### Target mean nearest-neighbour distance for Ga3In2As5 (C2) and the strain along [100] under uniaxial stress that yields it

Target: a mean nearest-neighbour distance of 2.527 Å for Ga3In2As5 (C2), within 0.001 Å. The strain along [100] under uniaxial stress is varied. Runs use SevenNet-l3i5 in SevenNet. Runs are available only at -3.6, -2.4, -1.2 and 0 %.

The search starts at 0 %. The result is 2.533 Å. The value is too high, and stretching a crystal usually moves its atoms apart. So −2.4 % comes next. It gives 2.522 Å. The last two runs, joined by a straight line, point to about −1.3 %. The closest available setting is −1.2 %, which gives 2.528 Å. That is close enough to 2.527 Å. Search done after three runs.